**Finding a crystal with a given density among crystals that contain zirconium**

This example searches among 12 crystals that contain zirconium. The goal is a density of 5.969 g/cm³, within 0.090 g/cm³. Each run calculates one candidate with MACE-MPA-0 in MACE. The table lists the known mean atomic mass of each candidate.

```
candidate   structure  mean atomic mass (u)
ZrAu4S4         I-42m                111.93
ZrGeO3           P4mm                 42.37
ZrSiSnC          P3m1                 62.51
Zr4Cr3N7         C2/m                 44.21
ZrOs2        P6_3/mmc                157.23
Zr3HfTi2N6       Amm2                 52.66
BaSrZrSnO6      F-43m                 53.09
ZrTiN2          P-3m1                 41.78
ZrTi4N5          Immm                 35.27
Zr3C             R-3c                 71.42
LaZrAlPbO6      F-43m                 56.03
BaZrHfSnO6        I-4                 62.17
```

What do earlier results tell us? For crystals that contain zirconium, the density is mostly higher when the mean atomic mass is higher. We pick candidates with this in mind. For Zr3C, the first candidate, we get 6.287 g/cm³. The value is above the target. The next candidate should have a lower mean atomic mass. We take ZrSiSnC, whose mean atomic mass is 62.51 u. The result is 6.041 g/cm³. This is the crystal sought. We found it after two runs.